Out of 16 crystals of four elements, we want the one with a minimum direct gap of 2.89 eV within 0.10 eV. The minimum direct gap comes from PBE calculations in the unnamed code, done candidate by candidate. From earlier calculations we already know the volume per atom of every candidate. Here they are:

```
candidate    structure  volume per atom (Å³)
ZnCd2Se2S        I-4m2                  26.3
Al3In2BN6         P3m1                  11.6
CaHfAl2O6       P4/mmm                  10.0
ScAlBi2O6        P-6m2                  14.1
Ba2TaAlO6        Fm-3m                  12.9
MgHgTeSe          P3m1                  31.9
Ba2InSbO6          R-3                  14.7
MgPb2Te2Se       P-3m1                  30.7
SrY4PbO8          Amm2                  15.4
Cd2AgCCl        P4/mmm                  18.9
TaNbAg2O6         P4/m                  12.5
Cs4NbBiBr12       R-3m                  41.7
ZrHf2TiO8          R3m                  10.7
BaSrAg4O4           C2                  19.5
KLa2TaO6          P4mm                  15.6
LaHf2CuO6       P4/mmm                  13.8
```

A useful guide for crystals of four elements: in earlier results, a larger volume per atom mostly came with a smaller minimum direct gap. We choose candidates with this in mind.

For KLa2TaO6, the first candidate, the minimum direct gap is 2.30 eV. That is too low, so next we take a crystal with a smaller volume per atom: ZrHf2TiO8, whose volume per atom is 10.7 Å³. It gives 2.00 eV. The value for ZrHf2TiO8 moved the wrong way, which shows that the volume per atom is not the whole story. We keep going. To bring the value up we choose a smaller volume per atom: CaHfAl2O6 has 10.0 Å³ and gives 2.91 eV. This is close enough to the target of 2.89 eV, and the search ends with this crystal after three runs.